At which pressure does the lattice parameter a of Zr2HfTiO8 (Cm) reach 10.88 Å, within 0.02 Å? I answer this with PBE calculations in VASP. I can run calculations only at the following settings: 0, 4, 8 and 12 GPa.

At 0 GPa, the result is 11.20 Å.
Result so far: too high. It is known that pressure usually shortens the lattice parameters, which points to 8 GPa. That run gives 10.96 Å.
A linear estimate from the two latest runs gives about 10.7 GPa. The closest setting I can use is 12 GPa. It gives 10.84 Å.
I stop here without a hit. The target, 10.88 Å, falls between the results for the adjacent settings 8 GPa and 12 GPa, and neither result is close enough. I record 12 GPa as the closest, with 10.84 Å, and a linear estimate of about 10.7 GPa for the point where 10.88 Å would be reached.